We search 10 crystals that contain tin for one with a minimum direct gap of 0.80 eV to within 0.20 eV, running PBEsol calculations in GPAW one candidate at a time. We already have the mean atomic mass for all candidates, as listed below.

```
candidate   structure  mean atomic mass (u)
Hf2Cd3SnO9       P3m1                    64
Rb2SnF6         Fm-3m                    45
GeSnO4             C2                    43
Mg2SnS3         P-3m1                    44
Ge3Sn3N8           R3                    49
Si5Ge6Sn        P-4m2                    58
TaCoSn2O6       Fm-3m                    57
Cs2SnF6         Fm-3m                    55
K2SnF6          Fm-3m                    35
HfSnSe4           I-4                   102
```

Earlier results give us a hint for crystals that contain tin. Those whose mean atomic mass is higher mostly have a minimum direct gap that is smaller, so we pick candidates with that in mind.

First up is Si5Ge6Sn. Its minimum direct gap is 0.22 eV.

With the result below the target, the next choice is Cs2SnF6, which has a lower mean atomic mass of 55 u. Its result is 5.81 eV.

That is too high, so the next candidate should have a higher mean atomic mass: TaCoSn2O6, with 57 u. It gives 0.77 eV.

With this result within the tolerance, we have found our crystal after three runs in total.